Using r2SCAN in VASP, we calculate the effective electron mass of 9 crystals that contain indium one at a time until one comes to 0.06 mₑ, within 0.01 mₑ. We already have the band gap for each candidate from previous calculations:

| candidate | structure | band gap (eV) |
|---|---|---|
| Al3Ga2InAs5P | Cm | 1.49 |
| Al2In3As5 | Cm | 0.93 |
| Sc6AlGa2InN10 | Amm2 | 0.74 |
| InAlN2 | C2/m | 2.12 |
| Al3InCu2Au2Te8 | C2 | 0.90 |
| ZnAl2In2CdO8 | Imm2 | 2.33 |
| Ga3In3As5P | Pmm2 | 0.44 |
| Ga2In4As3P3 | P1 | 0.66 |
| NaIn2AgSe4 | Pc | 0.91 |

For crystals that contain indium, previous results suggest that the effective electron mass is mostly larger where the band gap is larger. The choice is guided by this.

The search begins with Sc6AlGa2InN10, which gives 0.31 mₑ.

The value exceeds the target, so we turn to a crystal with a smaller band gap. For Ga3In3As5P, at 0.44 eV, the result is 0.03 mₑ.

The linear estimate from the last two results places the target near a band gap of 0.47 eV. The closest remaining candidate is Ga2In4As3P3, at 0.66 eV, which yields 0.05 mₑ.

That matches 0.06 mₑ within the tolerance, so this crystal is the one sought, found after three runs.